## Screening the maximum zone-centre phonon frequency without LO shift of crystals of three elements

Among 11 crystals of three elements, we seek one whose maximum zone-centre phonon frequency without LO shift is 396 cm⁻¹ within 20 cm⁻¹, calculating candidates one by one with PBEsol in Quantum ESPRESSO. Values of the mean nearest-neighbour distance, known from earlier calculations, are given for each candidate in the table below.

| candidate | mean nearest-neighbour distance (Å) |
|---|---|
| Hg2AsI (R3m) | 2.6745 |
| CaZrO3 (P4mm) | 2.0837 |
| LiCdCl3 (cubic perovskite) | 2.7713 |
| NbAlRu2 (Heusler) | 2.6511 |
| In2AsN (P-4m2) | 2.3254 |
| VGaPt2 (Heusler) | 2.6648 |
| ScInNi2 (Heusler) | 2.6758 |
| Li3BrO (Pm-3m) | 2.1311 |
| AlGa2N3 (I-4m2) | 1.9214 |
| Al2BAs3 (I-4m2) | 2.3007 |
| Sc2AlN3 (P-3m1) | 2.1532 |

Among crystals of three elements, a larger mean nearest-neighbour distance mostly goes with a lower maximum zone-centre phonon frequency without LO shift, according to earlier results. The search uses this trend to pick the next candidate.

Sc2AlN3 comes first and gives 699 cm⁻¹. With the result above the target, the search moves to a larger mean nearest-neighbour distance and takes NbAlRu2 (2.6511 Å), which gives 308 cm⁻¹. The next candidate, In2AsN, has a smaller mean nearest-neighbour distance of 2.3254 Å, chosen because the last result was too low. Its result is 403 cm⁻¹. This is the crystal that matches 396 cm⁻¹, found after three runs.